The search covers 10 crystals of two elements. For each candidate, Elk calculates the effective hole mass with PBEsol. The target is 0.35 mₑ, with a tolerance of 0.03 mₑ. The crystal structures were relaxed beforehand with r2SCAN.

The table below gives the known minimum direct gap of each candidate. The values are taken from earlier calculations.

```
candidate	structure	minimum direct gap (eV)
GeC	P6_3mc	3.1
PbS	rock salt	0.3
CsF	rock salt	5.7
SnC	zinc blende	0.7
GaN	zinc blende	1.7
SrS	rock salt	2.8
CsI	CsCl type	3.7
CaS	rock salt	3.1
SiC	zinc blende	4.5
BaS	rock salt	2.2
```

Among crystals of two elements, a larger minimum direct gap mostly goes with a larger effective hole mass. The search uses this to choose the next candidate.

The search starts with BaS. The result is 0.58 mₑ. The value is too high. SnC is calculated next, because its minimum direct gap of 0.7 eV is smaller. The result is 0.16 mₑ. A linear estimate from the last two results points to a minimum direct gap of about 1.4 eV. The closest remaining candidate is GaN, with 1.7 eV. Its result is 0.35 mₑ. This is the crystal the search was looking for. It was found after three runs.